At which pressure does the density of Y2CdS4 (spinel) reach 3.981 g/cm³, within 0.005 g/cm³? Calculations with MACE-MPA-0+D3(BJ) in MACE answer this. Calculations are available only at the following settings: 0, 0.5, 1 and 1.5 GPa.

The first run, at 0 GPa, gives 3.952 g/cm³. So far the result is too low. It is known that pressure raises the density. The search therefore continues with 1 GPa and obtains 4.014 g/cm³. From the last two runs, a linear estimate gives about 0.47 GPa. The closest available setting, 0.5 GPa, yields 3.984 g/cm³. With this value inside the tolerance, no further runs are needed.